At which thickness of a film with (110) faces does the minimum direct gap of InAs (zinc blende) reach 0.273 eV, within 0.060 eV? This was determined with PBEsol calculations in VASP. Prior to computing the properties, each structure was relaxed with PBE. Runs are restricted to 4.4, 8.8, 13.1 and 17.5 Å.

The first run, at 8.8 Å, gives 0.758 eV. Because the value is too high and one point alone gives no direction, the next run is placed at 4.4 Å. It yields 1.525 eV. Because the previous change moved the result away from the target, the setting is taken to the opposite side, 13.1 Å, giving 0.457 eV. Moving in the same direction but further, to 17.5 Å, yields 0.293 eV. That is close enough to 0.273 eV, and the search concludes after four runs.